Matching a wanted longitudinal speed of sound within crystals that contain lead

I searched 12 crystals that contain lead for a longitudinal speed of sound of 3.112 km/s, with a tolerance of 0.100 km/s, calculating one candidate at a time with optB88-vdW in CP2K 2026.2. For each candidate I already had the mean atomic mass, shown in this table.

| candidate | structure | mean atomic mass (u) |
|---|---|---|
| CdPb3Se4 | Pm-3m | 131.2 |
| CdPbAs2 | I-42d | 117.4 |
| SnPb3Te4 | Pm-3m | 156.3 |
| PbTiO3 | cubic perovskite | 60.6 |
| SnPbTeS | P4/mmm | 121.4 |
| CdPbSe2 | P4/mmm | 119.4 |
| HgPbTe2 | R-3m | 165.7 |
| HfPbO3 | cubic perovskite | 86.7 |
| Cd3PbSe4 | Pm-3m | 107.5 |
| SnPbO3 | cubic perovskite | 74.8 |
| PbSe | rock salt | 143.1 |
| PbZrO3 | cubic perovskite | 69.3 |

Earlier results for crystals that contain lead suggest that the longitudinal speed of sound is mostly lower when the mean atomic mass is higher. That guided my choice. I began with CdPbSe2. Its longitudinal speed of sound comes out at 3.407 km/s. This is too high, so a crystal with a higher mean atomic mass is next: SnPbTeS, with 121.4 u. It gives 3.482 km/s. That result for SnPbTeS goes against the trend, so the mean atomic mass alone doesn't decide it. I continued from this point. Since the value is too high, the next choice is CdPb3Se4, whose mean atomic mass is higher at 131.2 u. The result is 3.301 km/s. A straight line through the last two results puts the target at a mean atomic mass of about 141.4 u. Of the candidates left, PbSe comes nearest with 143.1 u, and it gives 3.257 km/s. With the value too high, the next candidate is SnPb3Te4, with a higher mean atomic mass (156.3 u). It yields 3.083 km/s. So this crystal is the answer, after five runs.